The longitudinal speed of sound of crystals of space group Cm that contain gallium and the search for a target value

Among 9 crystals of space group Cm that contain gallium, one with a longitudinal speed of sound of 3.836 km/s, within 0.070 km/s, is sought. Candidates are calculated one at a time with MACE-MPA-0 in MACE. The mean atomic mass of each candidate is already known:

```
candidate     mean atomic mass (u)
AlGa2In3Sb6                 103.45
Sc3Al2GaN6                   28.55
Ga3InSbAs3                   83.81
AlGa2In3As6                  80.03
AlGaInAsP2                   58.07
BaSrAlGa7                    74.00
Al2Ga2InAs4P                 63.89
AlGa2In2Sb5                 100.49
AlGa2In3P6                   58.06
```

The choice rests on earlier results for crystals of space group Cm that contain gallium, in which a higher mean atomic mass mostly comes with a lower longitudinal speed of sound.

First up is AlGaInAsP2, with a result of 5.380 km/s.

That lies above the target. Choosing a higher mean atomic mass leads to Ga3InSbAs3, at 83.81 u, which gives 4.072 km/s.

Too high, so the search moves to a higher mean atomic mass. AlGa2In2Sb5, at 100.49 u, gives 3.798 km/s.

This crystal meets the target within the tolerance, which ends the search.